In search of the right pressure: the maximum atomic spin moment of MnCd2Rh (Heusler)

Calculations with LDA (VWN), performed in FLEUR MaX-R8.1, are used to locate the pressure at which MnCd2Rh (Heusler) has a maximum atomic spin moment of 3.679 μB, within 0.006 μB. The geometries were not optimised in these calculations but taken from an earlier relaxation with PBE. Within this study, a crystal can be computed at 0, 1.5, 3, 4.5 and 6 GPa only.

The search begins at 6 GPa, where the result is 3.569 μB. With the extreme setting of the first run giving too low a result, every remaining candidate lay on a single side of it. Of these, 3 GPa was tried next, and the calculation returned 3.623 μB.

The two latest results, joined by a straight line, suggest about -0.1 GPa. At 0 GPa, the closest available value, the calculation gives 3.683 μB. With this result inside the tolerance, the search is complete after three runs.

Taken together, the runs described above are set out in the table that follows, in chronological order.

```json
[
  {"pressure (GPa)": 6, "max. spin moment of an atom (μB)": 3.569},
  {"pressure (GPa)": 3, "max. spin moment of an atom (μB)": 3.623},
  {"pressure (GPa)": 0, "max. spin moment of an atom (μB)": 3.683}
]
```